The maximum atomic spin moment of films that contain iron: a targeted screening

This search looks among 9 films that contain iron for one whose maximum atomic spin moment is 2.552 μB within 0.020 μB, calculating candidates one by one with vdW-DF in SIESTA. The crystal structures used here had been relaxed beforehand with a different method, PBEsol. The table below gives the density of states near the Fermi level of each candidate, taken from earlier calculations.

| candidate | crystal structure | film | DOS within 0.2 eV of the Fermi level (states/eV per atom) |
|---|---|---|---|
| FeNi(110) | P4/mmm | 10.5 Å | 0.88 |
| Al2FeNi3(110) | – | 12 Å, Fe at the surface | 0.65 |
| CrFe2(10-10) | P-3m1 | 13.7 Å | 1.02 |
| AlFeNi2(110) | – | 8 Å, Fe at the surface | 0.89 |
| Fe3Pd(111) | Cu3Au type | 8.5 Å | 1.15 |
| Fe3Ni(111) | Cu3Au type | 6.0 Å | 1.10 |
| FeRu(0001) | – | 8 Å, Fe at the surface | 1.35 |
| Fe2PdPt(110) | Pmmm | 8.7 Å | 0.88 |
| Fe3Co2Ni(110) | P4/mmm | 8.0 Å | 0.70 |

Earlier results for films that contain iron show that those with a higher density of states near the Fermi level mostly have a smaller maximum atomic spin moment, and this guided the choice of candidates.

For the first candidate, Fe3Pd(111), the calculation gives 2.863 μB. To bring the result down, we choose a crystal with a higher density of states near the Fermi level, FeRu(0001) at 1.35 states/eV per atom, which gives 2.540 μB. The search thus ends with this crystal as the one that was sought.